This entry searches for the biaxial strain in the (10-10) plane at which HfTiVN3 (P3m1) has a density of 8.70 g/cm³, within 0.02 g/cm³. All runs use r2SCAN in VASP 6.6.1. Runs are available only at -1.6, -0.8, 0, +0.8 and +1.6 %.

The search starts at +0.8 %. The result is 8.79 g/cm³. The value is too high, and stretching a crystal usually lowers its density. So +1.6 % comes next. It gives 8.69 g/cm³. This meets the target of 8.70 g/cm³. No further runs.